This report tracks a search: we vary the biaxial strain in the (100) plane for PtSnS4 (P2/m) until its minimum direct gap reaches 0.98 eV within 0.03 eV, calculating with LDA in ABINIT. These calculations start from structures that we relax beforehand with PBE+D3(BJ). At present the workflow accepts just the settings -2, -1, 0, +1 and +2 %.

Our first run uses -1 % and returns 1.11 eV. We are above the target, but one result cannot show the direction. A second run at +1 % gives 0.84 eV. The last two runs define a straight line that meets the target at roughly 0.0 %. We take 0 %, the nearest available setting, and obtain 0.98 eV. This falls within the tolerance, which completes the search in three runs.